Task: among 10 crystals of space group Pmm2 that contain platinum, find one with a volume per atom of 18.209 Å³, within 0.300 Å³. I compute one candidate at a time, using PBEsol in GPAW.

Known mean atomic mass for all candidates:

```
candidate      mean atomic mass (u)
Zn3Pt3Sn2                    127.35
Zn3Pt3Sb2                    128.11
Al6Co2NiCuPt2                 66.01
FeNi2Pt                       92.08
Mn2FeCu4Pt                    76.87
Fe3Co4Pd4Pt                   85.34
LaPt2GeSn                    144.08
Cd3Pt3Pb2                    167.11
MnFeCoPt                      91.20
LaPt2GePb                    161.78
```

Previous results for crystals of space group Pmm2 that contain platinum link mean atomic mass and volume per atom. Those with a higher mean atomic mass mostly have a larger volume per atom, and I choose on that basis.

Mn2FeCu4Pt comes first. It gives 12.392 Å³. Too low a result was obtained, and the next candidate, Zn3Pt3Sb2, was picked for its higher mean atomic mass of 128.11 u. Its result is 16.887 Å³. A linear estimate gives a mean atomic mass of about 143.18 u. Among the remaining candidates, LaPt2GeSn is closest with 144.08 u. It gives 20.687 Å³. I made three runs in total and found nothing. Judging by those results and the search rule, the wanted mean atomic mass lies between 128.11 u and 144.08 u. I have no untried candidate there. The closest I got was 16.887 Å³, for Zn3Pt3Sb2.